Calculations with MS2 in VASP 6.6.1 are used to locate the strain along [100] under uniaxial stress at which the density of Ru11Mo (Pmm2) reaches 12.36 g/cm³ to within 0.01 g/cm³. Runs are limited to 0, +1, +2 and +3 %, and no intermediate settings are available.

At +1 %, the starting point, the result is 12.41 g/cm³. Physically, stretching a crystal usually lowers its density. As the value so far is too high, the next run was made with +3 %, which yields 12.29 g/cm³. A straight line through the last two runs reaches the target at about +1.8 %. The nearest available setting is +2 %, which gives 12.35 g/cm³. This lies within the tolerance, and the search is complete after three runs in total.

For reference, every run discussed so far is summarised below, in the order in which it was made.

```
strain (%)  density (g/cm³)
1                     12.41
3                     12.29
2                     12.35
```